### A screen of crystals that contain vanadium by density

We looked for a crystal among 9 crystals that contain vanadium whose density is 7.34 g/cm³, with a tolerance of 0.20 g/cm³. Each candidate was calculated in turn with PBE in Quantum ESPRESSO. The table below lists the mean atomic mass of each candidate, which we already know.

<table>
<tr><th>candidate</th><th>structure</th><th>mean atomic mass (u)</th></tr>
<tr><td>Hf2V2Si3Ge</td><td>Pm</td><td>77.0</td></tr>
<tr><td>Zr4Ti3VSi8</td><td>Pm</td><td>49.0</td></tr>
<tr><td>TiVO4</td><td>P2_1/c</td><td>27.1</td></tr>
<tr><td>NbV2Ga</td><td>Ama2</td><td>66.1</td></tr>
<tr><td>V3AlO6</td><td>R3</td><td>27.6</td></tr>
<tr><td>Ca3VAs2C</td><td>P-6m2</td><td>47.6</td></tr>
<tr><td>Ti2V2WC5</td><td>R3m</td><td>44.2</td></tr>
<tr><td>VO2</td><td>I4_1/amd</td><td>27.6</td></tr>
<tr><td>NbVC2</td><td>P-6m2</td><td>42.0</td></tr>
</table>

Previous results for crystals that contain vanadium suggest that the mean atomic mass and the density tend to rise together: a higher mean atomic mass mostly means a higher density. We let this guide our choice. For Zr4Ti3VSi8, our first candidate, we get a density of 5.03 g/cm³. This is too low, so next we tried a crystal with a higher mean atomic mass: NbV2Ga, whose mean atomic mass is 66.1 u. It gives 7.34 g/cm³. So this is the crystal we were looking for.